Among 9 point defects in crystals that contain sulfur, a crystal with a change in volume per atom of 0.813 %, within 0.100 %, is sought. Calculations with PBE+D3(BJ) in VASP are carried out for one candidate after another.

The distance to the site's neighbours of each candidate, known from earlier calculations, is listed in the following table.

| candidate | crystal structure | defect | mean distance to neighbours (Å) |
|---|---|---|---|
| Al2SeS | P-6m2 | Pb-doped, cell of 32 atoms | 2.9243 |
| HfSeS | Cm | 11.1% N | 2.0437 |
| Ga6In2Se5S3 | P3m1 | 16.7% Cd | 2.6272 |
| ZrHf2SnS8 | P2/m | Ta-doped, cell of 24 atoms | 2.4846 |
| HfTeS | P-6m2 | Se-doped, cell of 24 atoms | 2.7186 |
| Nb2Mo2Se7S | P3m1 | 16.7% Sb | 2.7188 |
| ZrSnSe2S2 | P3m1 | Nb-doped, cell of 24 atoms | 2.5554 |
| BiSbTe2S | R3m | 25% Pb | 2.8509 |
| TiSnSeS3 | P3m1 | Nb-doped, cell of 24 atoms | 2.4750 |

Earlier results for point defects in crystals that contain sulfur show that those with a larger distance to the site's neighbours mostly have a larger change in volume per atom. This was used to guide the choice of candidates.

1. For the first candidate, HfSeS with 11.1% N, a value of -1.719 % is found.
2. A crystal with a larger distance to the site's neighbours is required, as the last value is too low. Nb-doped ZrSnSe2S2, whose distance to the site's neighbours is 2.5554 Å, yields -0.273 %.
3. The last value lies below the target. Moving to a larger distance to the site's neighbours, Nb2Mo2Se7S with 16.7% Sb (2.7188 Å) is calculated, and 1.985 % is obtained.
4. The straight line through the two latest results indicates a distance to the site's neighbours of about 2.6340 Å. Among those left, Ga6In2Se5S3 with 16.7% Cd, at 2.6272 Å, is nearest. It yields 0.749 %.

The target of 0.813 % is matched within the tolerance by this crystal, and the search was closed after four runs.